### Locating the biaxial strain in the (100) plane that yields the required in-plane stress in SiO2 (rutile)

The in-plane stress of SiO2 (rutile) is calculated at several values of biaxial strain in the (100) plane with PBEsol in VASP 6.6.1, until it reaches 8.55 GPa to within 0.90 GPa. Runs can be carried out at -1.6, -0.8, +0.8 and +1.6 %, and nowhere in between.

The first run, at +0.8 %, gives 4.63 GPa. At this stage the result is too low. It is known that more stretching needs more tensile stress, so the search moved to +1.6 %, which gave 9.17 GPa. That is close enough to the target of 8.55 GPa, and the search stops after two runs.